# Locating a prescribed electron affinity within a set of single layers

Which of 8 single layers has an electron affinity of 3.64 eV, within 0.03 eV? Calculations with rSCAN in GPAW 26.7.0 are run for one candidate at a time. All calculations start from structures that had been relaxed with PBE.

For each candidate, earlier calculations provide the band gap. They are summarised below.

| candidate | band gap (eV) |
|---|---|
| As2Se3 | 0.9 |
| Sb2Se3 | 1.0 |
| Bi2Se3 | 1.4 |
| Ga3TeS2 | 2.1 |
| Ga3TeSeS | 2.1 |
| GaInSe2 | 1.8 |
| HfTeSe | 0.2 |
| MgCdCl4 | 4.8 |

In single layers, the electron affinity and the band gap have mostly varied in opposite directions in earlier results. The search relies on this tendency when choosing candidates.

1. Ga3TeS2 is calculated first. The result is 3.94 eV.
2. This result is too high. A crystal with a larger band gap is taken next. This is MgCdCl4, with a band gap of 4.8 eV, and it gives 3.65 eV.

With this result the sought crystal is found. The search is complete.